**Finding the pressure that gives Ca5Se4O (I4/mmm) a target band gap**

For Ca5Se4O (I4/mmm), the pressure is varied until the band gap comes to 1.56 eV within 0.01 eV. Runs use VASP with PBEsol. Calculations can be run at 0, 2, 4 and 8 GPa and at no other settings.

The first run, at 0 GPa, gives 1.63 eV. The first run used an end of the available range and gave a value above the target. Only settings on one side remain, so 4 GPa is run next. It gives 1.49 eV. The last two runs give a linear estimate of about 2.0 GPa, so the next run is at 2 GPa, the nearest available setting. It gives 1.56 eV. That is close enough to 1.56 eV, and no further runs are made.